Finding the pressure that gives Ti2NiMo3 (P3m1) a target lattice parameter a

This search looks for the pressure at which Ti2NiMo3 (P3m1) reaches a lattice parameter a of 2.718 Å, within 0.002 Å. I ran the calculations with PBEsol in VASP. Only the settings 0, 2.5, 5 and 10 GPa are open to me for calculations.

The first run, at 0 GPa, gave 2.728 Å.
At this point the result is too high. I know that pressure usually shortens the lattice parameters, so the next setting to try is 2.5 GPa. It gave 2.717 Å.
The result lies within the tolerance of the target, so no further runs are needed.